The task is to find, among 13 crystals of space group I-4m2, a crystal with a minimum direct gap of 3.777 eV, within 0.200 eV. We calculate the minimum direct gap for one candidate after another, with PBEsol in SIESTA. For reference, we list the formation energy of each candidate. These values come from earlier calculations.

```
candidate  formation energy (eV/atom)
Si4Ge5Sn                         0.05
KGaF4                           -2.71
Zn5Se4S                         -0.60
Mg4CdS5                         -1.27
BaLiGaP2                        -0.86
NaLiZnS2                        -1.05
YAl2InN4                        -1.12
Cd3TeS2                         -0.51
ZrHf2SiO8                       -3.35
CaLiGaP2                        -0.74
KInF4                           -2.54
KAlF4                           -3.28
LaNb2InO7                       -2.74
```

Earlier results for crystals of space group I-4m2 show that those with a higher formation energy mostly have a smaller minimum direct gap. We use this to guide the choice of candidates.

Our starting candidate is Cd3TeS2. Its minimum direct gap turns out to be 0.604 eV. This is too low, so we turn to a crystal with a lower formation energy: KInF4, whose formation energy is -2.54 eV/atom. It gives 3.773 eV. That matches the target of 3.777 eV, so this is the crystal we wanted, and the search is complete after two runs.